### Setting pressure to reach a chosen lattice parameter c in CoB (Pnma)

For CoB (Pnma), the question is which pressure yields a lattice parameter c of 3.83 Å, within 0.01 Å. The answer is sought through r2SCAN calculations performed with VASP. Calculations are available only at the following settings: 0, 5, 10 and 20 GPa.

The first run, at 0 GPa, gives 3.89 Å. At this stage the result is too high. It is known that pressure usually shortens the lattice parameters. The search therefore moves to 10 GPa, where the value is 3.86 Å. A straight line through the last two runs reaches the target at about 20.0 GPa. The nearest available setting, 20 GPa, gives 3.83 Å. With this result inside the tolerance, the search stops.